**Setting biaxial strain in the (001) plane so that Hf5Se4S6 (Cm) has the wanted mean nearest-neighbour distance**

We look for the biaxial strain in the (001) plane that brings the mean nearest-neighbour distance of Hf5Se4S6 (Cm) to 2.5453 Å, within 0.0008 Å, calculating each setting with SevenNet-0+D3(BJ) in SevenNet. Only the settings -3, -2, -1 and 0 % are available, so the search is limited to these values.

We start at 0 % and get 2.5609 Å. Our value is too high, and stretching a crystal usually moves its atoms apart. The search therefore moves to -1 %, where we get 2.5554 Å. Following a straight line through the two latest results, the target should lie near -2.8 %. The run at -3 %, the nearest setting, gives 2.5454 Å. That result is close enough to the target of 2.5453 Å, and we stop after three runs.